Change in volume per atom of GaCuCl4 (Cmmm) as a function of pressure

Calculations with PBEsol in VASP 6.6.1 are used to find the pressure at which the change in volume per atom of GaCuCl4 (Cmmm) comes to -13.60 %, allowing a deviation of 0.40 %. Calculations can be performed only at the following settings: 2, 4, 6 and 8 GPa.

The search begins at 4 GPa, where the value obtained is -9.06 %. As the result is too high and its dependence on the setting is not yet known, a second run is carried out at 2 GPa. The value obtained is -5.87 %.

On a linear estimate from the preceding two runs, the target should be met near 6.8 GPa. The next run is at 6 GPa, the nearest setting available, and gives -11.48 %. A linear estimate from the last two results places the target near 7.5 GPa. The run is therefore made at 8 GPa, the closest setting available, and yields -13.50 %. The result is thus close enough to the target, and the search is complete after four runs.